To find where the mean nearest-neighbour distance of BaYFeCuO5 (P4mm) comes to 2.061 Å, within 0.003 Å, we vary the biaxial strain in the (001) plane and calculate each setting with PBEsol in VASP. Only the settings -2.4, -1.2, 0, +1.2 and +2.4 % are available for calculation.

At -2.4 %, the calculation returns 2.031 Å. So far the result is too low, and physics points the way: stretching a crystal usually moves its atoms apart. The search therefore tries 0 % and obtains 2.059 Å. The value falls inside the tolerance around the target, which ends the search after two runs.